### Setting the minimum direct gap of ScGaO3 (Pnma) through the strain along [001] under uniaxial stress

The task was to find, by calculation with PBE in Quantum ESPRESSO, the strain along [001] under uniaxial stress at which ScGaO3 (Pnma) has a minimum direct gap of 4.14 eV within 0.01 eV. Keep in mind that we can run it at -1.5, -0.75, 0, +0.75 and +1.5 %, and at no other setting.

The first run was at 0 %, with a result of 4.09 eV. This is below the target, but a single run doesn't show which way to move. A second run at −1.5 % gave 4.18 eV. Going by a straight line through the last two points, the target should be reached near −0.83 %. The nearest available setting, −0.75 %, gave 4.14 eV. That meets the target within the tolerance, so there was no need to go further. In all, the search used three runs.